## Which of the sheets that contain oxygen has the wanted net spin moment per atom

The search covers 12 sheets that contain oxygen. Goal: a net spin moment per atom of 0.165 μB, within 0.030 μB. Each candidate is run separately with rev-vdW-DF2 in VASP 6.6.1.

Known from earlier calculations, the mean nearest-neighbour distance values of the candidates are as follows.

```
candidate                    form  mean nearest-neighbour distance (Å)
CoI2O8               single layer                               1.8274
NiSnCl2O2                2 layers                               2.1852
Cr3InCl4O4           single layer                               2.1204
NiSO        turned 180°, O over S                               1.8905
CrAlCl2O2            single layer                               2.0628
CrClO                    2 layers                               2.0907
FeClO                single layer                               2.0493
CoO2        turned 180°, O over O                               1.8667
NiPO3                    2 layers                               1.6741
NiCl2O8              single layer                               1.5122
VCrCl2O2                 3 layers                               2.0888
NbFeSe2O2                2 layers                               2.1362
```

Earlier results for sheets that contain oxygen show that a larger mean nearest-neighbour distance mostly goes with a larger net spin moment per atom. This guides the choice.

A first run on NiPO3 returns a net spin moment per atom of 0.400 μB.

Above target, so NiCl2O8 is chosen for its smaller mean nearest-neighbour distance of 1.5122 Å. It yields 0.182 μB.

This is the crystal that was looked for.